### Locating the strain along [010] under uniaxial stress that yields a desired density for Mo4TeSe4S3 (Pm)

This section locates the strain along [010] under uniaxial stress at which the calculated density of Mo4TeSe4S3 (Pm) equals 6.676 g/cm³, within 0.004 g/cm³. All runs use PBE+D3(BJ) in VASP 6.6.1. Calculations are available only at -1, -0.5, 0, +0.5 and +1 %.

Starting from −0.5 %, the calculation gives 6.653 g/cm³. The value obtained so far is too low. It is known that stretching a crystal usually lowers its density, so the search moves to −1 % and obtains 6.675 g/cm³. This value falls inside the tolerance, which concludes the search.